Using UPET 0.3.1 at the PET-OMAD-S level, I search for the biaxial strain in its plane that brings the maximum zone-centre phonon frequency without LO shift of MoS2 (single layer) to 456.0 cm⁻¹, with a tolerance of 0.8 cm⁻¹. Only the settings -1.6, -0.8, 0, +0.8 and +1.6 % could be computed, so the answer has to be chosen from among them.

A first calculation at 0 % results in 461.5 cm⁻¹.

This is too high, and a single run does not show which direction to take, so I run a second calculation at +0.8 %. It gives 457.7 cm⁻¹.

The last step helped but did not go far enough. A run further on, at +1.6 %, yields 453.6 cm⁻¹.

I end this search without a suitable setting. The target of 456.0 cm⁻¹ falls between the results of the neighbouring settings +0.8 % and +1.6 %, and both lie outside the tolerance. The better of them is +0.8 %, giving 457.7 cm⁻¹. A straight-line estimate between them puts the target near +1.13 %.